**Minimum direct gap of crystals that contain aluminium: screening for a target value**

Which of 10 crystals that contain aluminium has a minimum direct gap of 1.74 eV, within 0.06 eV? The minimum direct gap is calculated with r2SCAN in GPAW, one candidate at a time.

For reference, the mean nearest-neighbour distance of each candidate, known from previous calculations, is tabulated here.

```
candidate   structure  mean nearest-neighbour distance (Å)
SrTiAl2O6       I-42m                               1.9614
LiAlTe2          P3m1                               2.7698
Mg2AlAgSe4      I-42m                               2.4747
AlIn2As2P       I-4m2                               2.5176
AlB3N4          P-43m                               1.6387
AlGa2SbAs2       Imm2                               2.5046
AlInAsP        Pmn2_1                               2.4319
AlGa2P2N        I-4m2                               2.2011
Al5GaAs6         Pmm2                               2.4597
AlInSbP         P-4m2                               2.5477
```

In earlier results for crystals that contain aluminium, the minimum direct gap is mostly smaller where the mean nearest-neighbour distance is larger. This was taken as a guide for the search among crystals that contain aluminium.

AlB3N4 is calculated first: 4.18 eV.

Since the result is too high, AlInAsP follows, its mean nearest-neighbour distance being larger at 2.4319 Å. It gives 1.75 eV.

This result meets the target of 1.74 eV, so the crystal sought has been found, after two runs.